# The volume per atom of Ni4Si3Ge (R3) versus the biaxial strain in the (11-20) plane, and where it meets the target

Here the goal is a volume per atom of 11.49 Å³ for Ni4Si3Ge (R3), within 0.01 Å³, and the setting to vary is biaxial strain in the (11-20) plane. All runs use MACE-MPA-0 in MACE. Settings other than -1.5, -1, -0.5 and 0 % could not be run, so only those values are covered.

A first run at -1 % yields 11.54 Å³. Here the physics helps: stretching a crystal usually gives it more volume. With the current value too high, the search moves to -1.5 %, giving 11.49 Å³. That matches 11.49 Å³ within tolerance, so the search is done.